# The pressure needed for a chosen volume per atom in CaO (rock salt)

The question is at which pressure the volume per atom of CaO (rock salt) reaches 13.39 Å³, within 0.04 Å³. We answer it with PBEsol calculations in the unnamed code. The settings we can actually compute are -2, -1, 0, 0.3, 0.7, 1.5, 3, 5, 7.5 and 10 GPa, and no others.

The first calculation is at 0.7 GPa, and it gives 13.46 Å³. We are too high at the moment. We know that pressure lowers the volume per atom. That points to 5 GPa, which gives 13.01 Å³.

Fit a straight line to the last two results and the target lands at roughly 1.37 GPa. At 1.5 GPa, the nearest setting, we get 13.37 Å³. This is close enough to 13.39 Å³, within the tolerance. The search ends after three runs.